At which strain along [111] under uniaxial stress does the uniaxial stress of FeSi (P2_13) come to -2.120 GPa, within 0.300 GPa? SevenNet-0 calculations in SevenNet 0.13.0 were used to find out. No runs could be made outside the settings -1.6, -0.8, +0.8 and +1.6 %.

At -0.8 %, the initial run yielded -1.457 GPa. Because more stretching needs more tensile stress, and because the value so far was too high, the search continued with -1.6 %. This run gave -2.954 GPa. Between the neighbouring settings -1.6 % and -0.8 % the result crossed -2.120 GPa, but no available setting came within the tolerance. The best result was -1.457 GPa, from -0.8 %. A linear estimate placed the crossing near -1.15 %.